Biaxial strain in the (0001) plane and the minimum direct gap of GaIn3O6 (R3)

For GaIn3O6 (R3), the aim is a minimum direct gap of 1.11 eV within 0.01 eV, reached by varying the biaxial strain in the (0001) plane. The runs use revTPSS in VASP 6.6.1. The geometries used here come from an earlier relaxation with PBE. Runs can be carried out at 0, +1, +2 and +3 %, and at no other setting.

The first run, at 0 %, gives 1.26 eV. The value from the first run, made at the end of the available range, is too high. The search accordingly moves to the settings that remain on one side, beginning with +1 %, which gives 1.20 eV. The direction was correct but the change too small. A run further on, at +2 %, yields 1.11 eV. This is within the tolerance, and the search ends after three runs.